### Tuning the mean nearest-neighbour distance of LaPb3 (Cu3Au type) by share of Pb replaced by Sn

The question is at which share of Pb replaced by Sn the mean nearest-neighbour distance of LaPb3 (Cu3Au type) reaches 3.479 Å, within 0.006 Å. I answer it with PBE calculations in VASP. Runs are available only at 0, 33.3, 66.7 and 100 %.

My first setting was 0 %, which gives 3.520 Å. The first run was at the end of the setting range, and its value was too high. With only one direction left, I moved to 66.7 %, which gave 3.444 Å. The straight line through the last two results meets the target at about 36 %. At 33.3 %, the closest setting, the result is 3.480 Å. This value is acceptable, and I stopped the search.